Search over thickness of a film with (11-20) faces for a prescribed work function in NbN (WC type)

Target: a work function of 4.07 eV (tolerance 0.01 eV) for NbN (WC type), adjusted through the thickness of a film with (11-20) faces. Method: PBEsol, Quantum ESPRESSO. The computed settings are restricted to 4.4, 5.9, 7.3 and 8.8 Å.

A first run was made at 8.8 Å. It gives 4.13 eV. A value that is too high at the very end of the range leaves only the settings on one side to be tried, and the search accordingly moved to 5.9 Å, where the result was 4.07 eV. The result agrees with the target of 4.07 eV within the tolerance, so no further runs were made.